Thickness of a film with (110) faces and the density of states near the Fermi level of NiPt (P4/mmm)

For NiPt (P4/mmm), we look for the thickness of a film with (110) faces at which the density of states near the Fermi level equals 1.493 states/eV per atom within a tolerance of 0.009 states/eV per atom. The answer is found by running PBEsol calculations in Quantum ESPRESSO at several settings. The settings available for runs are 5.7, 7.6, 9.5 and 11.4 Å, and each run uses exactly one of them.

Starting at 9.5 Å, the value obtained is 1.547 states/eV per atom. Being too high, this first value calls for a second run to find the direction. At 7.6 Å the result is 1.597 states/eV per atom. The last step went the wrong way, so the next run is made on the other side, at 11.4 Å, and gives 1.497 states/eV per atom. The target is reached at 11.4 Å, with 1.497 states/eV per atom. This took three runs in all.